# Search over biaxial strain in the (001) plane for a wanted volume per atom of Cs2SnPbI6 (P4/m)

The aim was to find the biaxial strain in the (001) plane at which the volume per atom of Cs2SnPbI6 (P4/m) reached 44.45 Å³, within 0.10 Å³. Calculations with PET-OMAD-S in UPET 0.3.1 were used to answer this. The workflow allowed runs at -3, -2, -1 and 0 % and at no other settings.

A first calculation was made at 0 %. The result was 45.90 Å³. The current value was too high, and stretching a crystal usually gives it more volume. Accordingly, −1 % was chosen as the next setting. Its run gave 45.21 Å³. Following a straight line through the last two points, the target was expected at about −2.1 %. The next run, at −2 %, gave 44.51 Å³. With the result within the tolerance around the target of 44.45 Å³, the search was complete after three runs.